Pressure and the volume per atom of BaCa2Ti3O9 (Cmmm)

Search for the pressure that brings the volume per atom of BaCa2Ti3O9 (Cmmm) to 11.760 Å³, within 0.020 Å³. The values are calculated with rigid-ion Morse in LAMMPS. Runs can be made only at 0, 1.5, 3, 4.5 and 6 GPa. Settings in between cannot be run.

Start at 0 GPa. Result: 11.872 Å³.

Because pressure lowers the volume per atom and the current value is too high, the next setting to try is 1.5 GPa. This yields 11.771 Å³.

The target was 11.760 Å³. This result is within the tolerance, so the search ends.